Which of 15 films that contain cadmium has a band gap of 1.564 eV, within 0.080 eV? We calculate the band gap for one candidate at a time with PBEsol in VASP.

The mean nearest-neighbour distance of every candidate is known from earlier calculations. The table lists them.

| candidate | crystal structure | film | mean nearest-neighbour distance (Å) |
|---|---|---|---|
| Cd2As2O7(110) | C2/m | 5.5 Å | 1.80 |
| CdSeO4(100) | Pmn2_1 | 9.9 Å | 1.76 |
| Cd3Pd(111) | – | 7 Å, Cd at the surface | 2.85 |
| CdHgS2(100) | Pca2_1 | 3.6 Å | 2.45 |
| CdSnTe2(11-20) | R-3m | 6.5 Å | 2.91 |
| CaLa2YCd4(110) | – | 11 Å, Y at the surface | 3.21 |
| CdS(110) | zinc blende | 12.4 Å | 2.48 |
| CdPbSeS(11-20) | R3m | 4.0 Å | 2.58 |
| ZnCd2Hg2S5(100) | Imm2 | 4.1 Å | 2.39 |
| MgCdSnO4(010) | – | 10 Å, Mg at the surface | 2.05 |
| V2Cd2O7(110) | C2/m | 10.9 Å | 1.80 |
| La3Cd4Hg2(11-20) | – | 8 Å, Cd at the surface | 3.03 |
| Cd2SeS(010) | Pmc2_1 | 14.6 Å | 2.54 |
| ZnCdTe2(11-20) | R3m | 8.9 Å | 2.64 |
| CdAg(11-20) | WC type | 7.5 Å | 2.83 |

Earlier results on films that contain cadmium show mean nearest-neighbour distance and band gap moving in opposite directions in most cases. So a larger mean nearest-neighbour distance points to a smaller band gap. CaLa2YCd4(110) is tried first. Its band gap is 0.000 eV. Since the value is too low, the next candidate has a smaller mean nearest-neighbour distance. That is ZnCd2Hg2S5(100), with 2.39 Å. Its result is 1.641 eV. The target was 1.564 eV, and this crystal meets it. We stop after two runs.